## Electron affinity among films that contain oxygen

The question: which of 13 films that contain oxygen has an electron affinity of 4.77 eV, within 0.20 eV? The electron affinity is calculated with SCAN in VASP 6.6.1, for one candidate at a time. The geometries come from an earlier relaxation with LDA.

The table shows the band gap for every candidate, taken from earlier calculations.

| candidate | crystal structure | film | band gap (eV) |
|---|---|---|---|
| Ta2O5(110) | Cmmm | 11.0 Å | 2.8 |
| Ag2O(111) | – | 8 Å, O at the surface | 0.8 |
| HfGeO4(100) | Cmmm | 12.9 Å | 1.8 |
| TiSiO4(010) | Cmmm | 15.6 Å | 1.3 |
| SnSiO4(010) | Cmmm | 12.8 Å | 2.1 |
| ScInO3(11-20) | R3c | 5.4 Å | 2.7 |
| TaNO(001) | P2_1/c | 5.1 Å | 2.2 |
| AlGaO3(100) | C2/m | 11.5 Å | 3.9 |
| ZrO2(100) | P4_2/nmc | 10.7 Å | 3.9 |
| YClO(101) | P4/nmm | 9.9 Å | 4.8 |
| CdO(110) | – | 14 Å, Cd at the surface | 0.5 |
| MgCd3O4(110) | – | 14 Å, Mg at the surface | 0.7 |
| Ag6SeO2(111) | – | 8 Å, Se at the surface | 1.2 |

For films that contain oxygen, earlier results link band gap and electron affinity. Where the band gap is larger, the electron affinity is mostly smaller. That steers the search.

Our first choice is AlGaO3(100). The calculation gives 3.15 eV. That is too low. So we pick a crystal with a smaller band gap: TaNO(001), whose band gap is 2.2 eV. It gives 4.91 eV. That is the crystal we wanted. It took two runs.